Screening films that contain oxygen for a target ionisation energy

Which of 10 films that contain oxygen has an ionisation energy of 5.708 eV, to within 0.070 eV? To answer this, the ionisation energy is calculated candidate by candidate with r2SCAN, using VASP.

Values of the mean nearest-neighbour distance from earlier calculations are available for all candidates and are listed below.

| candidate | crystal structure | film | mean nearest-neighbour distance (Å) |
|---|---|---|---|
| MgZnO2(010) | Pmc2_1 | 16.8 Å | 1.94 |
| MgO(110) | rock salt | 10.4 Å | 2.04 |
| ZrGeO4(100) | Cmmm | 6.5 Å | 1.89 |
| NaSbO2(001) | C2/c | 8.7 Å | 2.04 |
| MgHf2O5(001) | Cmcm | 5.2 Å | 1.92 |
| Al4CO4(010) | Cmc2_1 | 8.6 Å | 1.76 |
| CaLaAlO4(100) | I4mm | 7.4 Å | 2.01 |
| TeO2(101) | P4_12_12 | 8.1 Å | 1.88 |
| AlInO3(11-20) | R3m | 9.7 Å | 1.89 |
| BSbO4(100) | I-4 | 4.8 Å | 1.50 |

Earlier results for films that contain oxygen show that those with a larger mean nearest-neighbour distance mostly have a lower ionisation energy, and this guides the choice of the next candidate.

The first candidate is MgO(110), for which the ionisation energy comes out as 4.826 eV. Because the last result is too low, we move to MgHf2O5(001), whose mean nearest-neighbour distance of 1.92 Å is smaller. The calculation yields 5.691 eV. This lies within the tolerance around the target of 5.708 eV, so this crystal is the one sought, found after two runs.